From 11 crystals of space group P4/mmm, find one with a formation energy of -0.54 eV/atom, to within 0.10 eV/atom. Candidates are calculated singly with PBEsol in Quantum ESPRESSO.

Already available for every candidate is its mean atomic mass:

```
candidate,mean atomic mass (u)
Ca3Ti2SnO9,32
YSc5N6,33
LiInPt2,128
HfTiV2C2N2,48
Li3Ag2,47
In8Te3SO8,73
HfNiSi2,73
Ba2YBiO6,67
FePd3,94
NaLiCl2,25
Ca2ScTaO6,40
```

For crystals of space group P4/mmm, earlier results suggest that a higher mean atomic mass mostly comes with a higher formation energy. The candidates are picked with this in mind.

The search begins with HfTiV2C2N2, which gives -1.05 eV/atom. Too low. Next is Ba2YBiO6, chosen for its higher mean atomic mass of 67 u, and it gives -2.44 eV/atom. The result for Ba2YBiO6 moved away from the target, against the rule of thumb, so mean atomic mass is not all that counts. The search continues. To bring the value up, LiInPt2 is taken next, since its mean atomic mass is higher (128 u). The result is -0.60 eV/atom. Here the crystal meets the target of -0.54 eV/atom, and no further candidates need checking.